PW91 calculations in FLEUR MaX-R8.1 are used to find at which strain along [110] under uniaxial stress the minimum direct gap of CdPbF4 (P4/mmm) equals 3.481 eV, within 0.006 eV. PBE was used beforehand to relax the crystal structures. Calculations can be carried out only at the following settings: -1.5, 0, +1.5 and +3 %.

Starting at 0 %, the result is 3.563 eV. Since the value is too high and a single run gives no direction, a second run follows at +3 %, giving 3.482 eV. This meets the target of 3.481 eV within the tolerance, and no further runs are needed after two runs.